Choice of the share of Ga replaced by In for a prescribed electron affinity of GaSe (single layer)

Calculations with PBEsol (GPAW 26.7.0) are used to find the share of Ga replaced by In that brings the electron affinity of GaSe (single layer) to 3.65 eV, within 0.02 eV. Calculations are available only at the following settings: 0, 33.3, 66.7, 83.3 and 100 %.

Starting at 83.3 %, the calculation returns 4.05 eV. Since the value is too high and its dependence on the setting is unknown, a second point at 100 % is calculated: 4.09 eV. The last step moved away from the target. The next run, on the other side, at 66.7 %, gives 3.94 eV. Taking the last two results as linear gives about 2 % for the target. The nearest available setting is 0 %, with 3.66 eV. This lies within the tolerance, and the search ends.